## The Drude plasma energy of Lu (hcp) as a function of biaxial strain in the (0001) plane

At what biaxial strain in the (0001) plane is the Drude plasma energy of Lu (hcp) equal to 4.361 eV, within 0.004 eV? We settle this with PBEsol calculations in the unnamed plane-wave code. Only the settings 0, +1, +2 and +3 % can actually be computed here.

Our first calculation is at 0 %, and it gives 4.385 eV.

We started at the edge of the range and landed too high. From here the search can only go one way, so we try +1 %. This gives 4.362 eV.

This lands close enough to 4.361 eV, and we stop.